Question: at what strain along [010] under uniaxial stress does the transverse strain of CdSnO3 (C2/m) reach -0.383 %, within 0.080 %? I answered this with r2SCAN calculations in VASP. There are no runs outside -2.4, -1.2, +1.2 and +2.4 %, so intermediate settings cannot be checked.

At +2.4 % the result is -0.777 %. Current result: too low. A crystal that is stretched in one direction usually shrinks across it, so the correction points one way, and +1.2 % is the next run. It gives -0.384 %. The target was -0.383 %, and this result is within the tolerance, which ends the search.